At which biaxial strain in the (001) plane does the minimum direct gap of ZrHfO4 (P-4m2) reach 4.057 eV, within 0.020 eV? Calculations with PBE in VASP answer this. Runs can only be done at -1.6, -0.8, 0, +0.8 and +1.6 %. Nothing in between is available.

We start at 0 % and obtain 4.337 eV. With the value too high and no trend from one run, the next calculation at +0.8 % gives 4.226 eV. Joining the last two results by a straight line gives about +2.02 % for the target. At +1.6 %, the nearest setting, the result is 4.056 eV. The target of 4.057 eV is met within the tolerance, and the search finishes after three runs.